This page records a search among 12 crystals that contain aluminium for an effective electron mass of 0.12 mₑ, within 0.02 mₑ. Each candidate is calculated in turn with PBEsol in the unnamed plane-wave code. Values of minimum direct gap, known for each candidate from previous calculations, are summarised in the following table.

| candidate | minimum direct gap (eV) |
|---|---|
| ScAlGa2O6 (P1) | 3.23 |
| Sc2AlIn2N5 (Cm) | 1.88 |
| AlInS2 (C2/c) | 0.82 |
| Sc3Al2InN6 (C2/m) | 0.77 |
| Al2Ga4AsP5 (Pmm2) | 1.45 |
| Sc3Al2GaN6 (C2/m) | 0.69 |
| AlInCu2O4 (P-3m1) | 1.30 |
| AlGa4InAs6 (Cm) | 0.46 |
| Al7Sb3As4 (R3m) | 0.49 |
| AlGaIn3N5 (Cm) | 0.40 |
| AlGaP2Se8 (C2) | 1.38 |
| AlInB2P4 (Amm2) | 0.30 |

The candidates were chosen with the help of a trend seen in earlier results for crystals that contain aluminium: where the minimum direct gap is larger, the effective electron mass is mostly larger as well.

First, AlGaIn3N5 is tried, giving 0.07 mₑ. Since the value is too low, a larger minimum direct gap is looked for. Sc3Al2GaN6 (0.69 eV) is chosen and gives 0.23 mₑ. The linear estimate from the last two results is a minimum direct gap of about 0.49 eV. The remaining candidate nearest to that is Al7Sb3As4, at 0.49 eV, and it gave 0.11 mₑ. The target of 0.12 mₑ is met within the tolerance, so this crystal is the one that was looked for.